# Setting the volume per atom of In2Te3 (R-3m) through the pressure

At which pressure does the volume per atom of In2Te3 (R-3m) reach 31.946 Å³, within 0.080 Å³? We answer this with rVV10 calculations in the unnamed code. Runs are possible only at 0, 0.5, 1 and 2 GPa.

The search begins at 0.5 GPa, which gives 31.805 Å³. The current result is too low. It is known that pressure lowers the volume per atom. This points to 0 GPa, which gives 32.205 Å³. The results for 0 GPa and 0.5 GPa lie on either side of 31.946 Å³. The two settings are neighbours, and both results miss the tolerance. 0.5 GPa is the closest, with 31.805 Å³. A straight line between the results reaches the target at roughly 0.32 GPa.